Aim: among 13 crystals that contain gallium, find one with an elastic constant C44 of 30 GPa (tolerance 4 GPa). Each candidate is calculated in turn with PBEsol, using the unnamed plane-wave code. From previous calculations, the volume per atom of each candidate is as follows.

| candidate | structure | volume per atom (Å³) |
|---|---|---|
| VGa3O7 | R3m | 11.9 |
| ScGa2InO6 | P-3m1 | 11.2 |
| Ga2SbAs | P3m1 | 25.6 |
| ZnAlGaSe4 | I-4 | 23.5 |
| GaCuAg | P3m1 | 14.7 |
| TiGa | P4/mmm | 15.1 |
| Ga3CuP2S2 | P-4m2 | 19.2 |
| AlGa4InP6 | R3 | 21.0 |
| AlGa2In2As5 | R3m | 24.9 |
| V3Ga2WC2 | P3m1 | 12.0 |
| LuGaO3 | P6_3cm | 11.8 |
| GaIr3Ge2 | P6/mmm | 16.8 |
| AlGa2In2P5 | I-4m2 | 22.2 |

In earlier results for crystals that contain gallium, a lower elastic constant C44 was mostly found together with a larger volume per atom. This steers the choice.

Run 1: AlGa4InP6, with an elastic constant C44 of 38 GPa. That is above the target. Moved to a larger volume per atom with ZnAlGaSe4, at 23.5 Å³. Result: 36 GPa. The value is too high, so the next pick has a larger volume per atom. AlGa2In2As5, with 24.9 Å³, gives 30 GPa. AlGa2In2As5 gives 30 GPa, close enough to 30 GPa. Stopping here, three runs in all.